### A maximum zone-centre phonon frequency without LO shift to order: picking from crystals of four elements

The search covers 13 crystals of four elements, looking for one with a maximum zone-centre phonon frequency without LO shift of 721.90 cm⁻¹, within 20.00 cm⁻¹. Each candidate is calculated separately with PET-OMat-S in UPET 0.3.1.

Earlier calculations supply one number per candidate, the mean nearest-neighbour distance:

| candidate | structure | mean nearest-neighbour distance (Å) |
|---|---|---|
| AlIn6Sb5As2 | R3m | 2.74 |
| Fe2Co4GePb | P4/mmm | 2.51 |
| Zn2HgTe2Se | P3m1 | 2.63 |
| Fe2Ni4PdPt | Amm2 | 2.51 |
| ZrTi2MoSi4 | Pmm2 | 2.59 |
| AlIrWMo | Pmmm | 2.65 |
| PtRuSiGe | Pm | 2.44 |
| HfCdSeO2 | P4/mmm | 2.34 |
| TaNbAsN | Pc | 2.18 |
| YSc2Ga3N6 | Cm | 2.08 |
| Na6VWO8 | P2 | 2.07 |
| Fe7CoNi5Pt | P4mm | 2.50 |
| V2CoNiSi2 | R3m | 2.33 |

The search is guided by earlier results for crystals of four elements, in which a larger mean nearest-neighbour distance usually came with a lower maximum zone-centre phonon frequency without LO shift.

For V2CoNiSi2, the first candidate, the result is 368.01 cm⁻¹. The result lies below the target. We move to a crystal with a smaller mean nearest-neighbour distance, Na6VWO8 (2.07 Å), and get 733.11 cm⁻¹. That is close enough to the target to end the search, after two runs, with this crystal.